The aim is to identify which of 8 elemental crystals has a maximum zone-centre phonon frequency without LO shift of 174 cm⁻¹ within 10 cm⁻¹. Candidates are calculated one after another with RPBE in VASP. Below, each candidate is listed with its mean nearest-neighbour distance from earlier calculations.

| candidate | structure | mean nearest-neighbour distance (Å) |
|---|---|---|
| Li | hcp | 3.10 |
| Si | I4_1/amd | 2.50 |
| Ag | hcp | 2.97 |
| Ge | diamond | 2.52 |
| Si | P6_3/mmc | 2.38 |
| Si | diamond | 2.38 |
| Cu | hcp | 2.60 |
| C | diamond | 1.55 |

Among elemental crystals, earlier results show that the maximum zone-centre phonon frequency without LO shift is mostly lower where the mean nearest-neighbour distance is larger. The candidates are chosen with this in mind. A first calculation is made for C, yielding 1282 cm⁻¹. A larger mean nearest-neighbour distance is sought in the next candidate because the last result lies above the target. This leads to Ag, with 2.97 Å, which gives 145 cm⁻¹. The last result falls short of the target. A candidate with a smaller mean nearest-neighbour distance is therefore calculated: Cu (2.60 Å), which yields 228 cm⁻¹. The search was concluded without a match after three runs. Based on the results obtained and the rule used to guide the search, the sought crystal is expected to have a mean nearest-neighbour distance between 2.60 Å and 2.97 Å, but none of the untried candidates falls within this range. The closest result was obtained for Ag, with 145 cm⁻¹.